## Biaxial strain in the (001) plane needed for a chosen band gap in RbFeF4 (P4/mmm)

The aim here is to find the biaxial strain in the (001) plane at which RbFeF4 (P4/mmm) has a band gap of 2.324 eV, give or take 0.005 eV. Each run uses r2SCAN in the unnamed code. The available settings are limited to 0, +1, +2 and +3 %.

Run one is at +2 % and comes out at 2.358 eV. This is too high, and the right direction is not yet known. At +3 %, the second run gives 2.324 eV. That is within tolerance of the target, so the search stops here after two runs.